Searching among crystals with the wurtzite structure for a wanted effective electron mass

The goal is to find which of 9 crystals with the wurtzite structure has an effective electron mass of 0.32 mₑ, within 0.01 mₑ. The effective electron mass is calculated with rSCAN in GPAW, one candidate at a time. The next table shows one value per candidate. It is the band gap, taken from earlier calculations.

```
candidate  band gap (eV)
CdSe                1.06
GaN                 2.32
AlP                 2.29
BN                  5.75
GaP                 1.72
InP                 1.08
BP                  1.20
AlN                 4.95
CdS                 1.59
```

We use a trend to guide the search. For crystals with the wurtzite structure, earlier results link a larger band gap to a larger effective electron mass in most cases.

The first candidate is GaN. Its effective electron mass comes out as 0.18 mₑ. The value lies below the target. A crystal with a larger band gap is therefore next. This is AlN, at 4.95 eV. The result is 0.31 mₑ. The result lies within the tolerance. This crystal is the answer, found after two runs.